Question: which of 12 crystals that contain oxygen has a minimum optical phonon frequency of 103.7 cm⁻¹, within 6.0 cm⁻¹? We calculate the minimum optical phonon frequency one candidate at a time, using LDA in the unnamed code.

Each candidate comes with a known mean atomic mass, shown here.

| candidate | structure | mean atomic mass (u) |
|---|---|---|
| Ba2ScHfO6 | Fm-3m | 59.4 |
| SiO2 | P3_221 | 20.0 |
| Ba2ScTiO6 | Fm-3m | 46.3 |
| BaRuO3 | cubic perovskite | 57.3 |
| BaSiO3 | cubic perovskite | 42.7 |
| BaNbO3 | cubic perovskite | 55.6 |
| BaTiO3 | R3m | 46.6 |
| SiO2 | rutile | 20.0 |
| GeO2 | rutile | 34.9 |
| BaPbO3 | R3m | 78.5 |
| Ba2ScSnO6 | Fm-3m | 53.4 |
| SrSiO3 | cubic perovskite | 32.7 |

The choice is guided by earlier results for crystals that contain oxygen. They show that a higher mean atomic mass mostly comes with a lower minimum optical phonon frequency.

We start with BaTiO3. The result is 159.8 cm⁻¹. Since the value is too high, we look for a higher mean atomic mass. Ba2ScHfO6 has 59.4 u. It gives 57.4 cm⁻¹. The last two results suggest, by a straight line, a mean atomic mass of about 53.6 u. Among those left, Ba2ScSnO6 is nearest with 53.4 u. It yields 89.9 cm⁻¹. After three runs, the search ends without a match. The results point to a mean atomic mass between 46.6 u and 53.4 u for the wanted crystal. No candidate left to try has a mean atomic mass in that window. The nearest value came from Ba2ScSnO6, with 89.9 cm⁻¹.